## Finding a target volume per atom among crystals that contain rubidium

This search looked among 13 crystals that contain rubidium for one with a volume per atom of 20.28 Å³, within 0.80 Å³. Candidates were calculated one after another using PBEsol in VASP 6.6.1.

Each candidate's mean atomic mass was known beforehand, as listed here.

| candidate | mean atomic mass (u) |
|---|---|
| RbCl (Immm) | 60.46 |
| RbAsS3 (cubic perovskite) | 51.31 |
| RbPdCl3 (cubic perovskite) | 59.65 |
| RbBr (NiAs type) | 82.69 |
| RbCl (rock salt) | 60.46 |
| Rb2YInF6 (Fm-3m) | 48.86 |
| Rb2KGaF6 (Fm-3m) | 39.37 |
| RbBr (CsCl type) | 82.69 |
| RbBr (rock salt) | 82.69 |
| RbBr (I4/mmm) | 82.69 |
| RbBi2 (cubic Laves) | 167.81 |
| RbZn (Fd-3m) | 75.42 |
| Cs2RbAlBr6 (Fm-3m) | 85.77 |

For crystals that contain rubidium, earlier results indicated that the volume per atom is mostly larger where the mean atomic mass is higher. This was used to pick candidates.

1. The search began with RbBr (I4/mmm), whose volume per atom came out as 40.27 Å³.
2. Being too high, this pointed to a crystal with a lower mean atomic mass. The choice was Rb2KGaF6, with 39.37 u, and it gave 16.99 Å³.
3. The straight line through the two latest results met the target at a mean atomic mass of about 45.49 u, and Rb2YInF6, at 48.86 u, was the nearest candidate left. It gave 20.82 Å³.

This crystal satisfied the target within the tolerance, and no further candidates were checked.